**The band gap of crystals that contain magnesium compared with a target value**

Among 8 crystals that contain magnesium, a crystal with a band gap of 1.1 eV, within 0.1 eV, is sought. Calculations with LDA in GPAW 26.7.0 are carried out for one candidate after another. Earlier calculations provide the mean nearest-neighbour distance of every candidate. The values are shown below.

| candidate | structure | mean nearest-neighbour distance (Å) |
|---|---|---|
| MgHgS2 | P-4m2 | 2.4457 |
| MgSiO3 | R-3c | 1.6843 |
| MgCdS2 | I-42d | 2.4366 |
| CaMg2As2 | P-3m1 | 2.6896 |
| MgZnTe2 | P3m1 | 2.6340 |
| MgCuSb | half-Heusler | 2.6350 |
| MgNi2Sn | Heusler | 2.6035 |
| MgPbSeS | R3m | 2.7308 |

A trend known from earlier results for crystals that contain magnesium was used: a larger mean nearest-neighbour distance mostly goes with a smaller band gap.

For the first candidate, MgPbSeS, a value of 0.5 eV is found. A crystal with a smaller mean nearest-neighbour distance is required, as the last value is too low. MgNi2Sn, whose mean nearest-neighbour distance is 2.6035 Å, yields 0.0 eV. Contrary to the rule of thumb, MgNi2Sn lies further from the target. The mean nearest-neighbour distance alone therefore does not decide the result, and the search goes on. With the result too low, MgCdS2 is taken next, as its mean nearest-neighbour distance of 2.4366 Å is smaller. It gives 2.1 eV. A straight line through the last two results puts the target at a mean nearest-neighbour distance of about 2.5161 Å. Of the remaining candidates, MgHgS2 comes closest (2.4457 Å), and it gives 1.1 eV. The target of 1.1 eV is matched within the tolerance by this crystal, and the search was closed after four runs.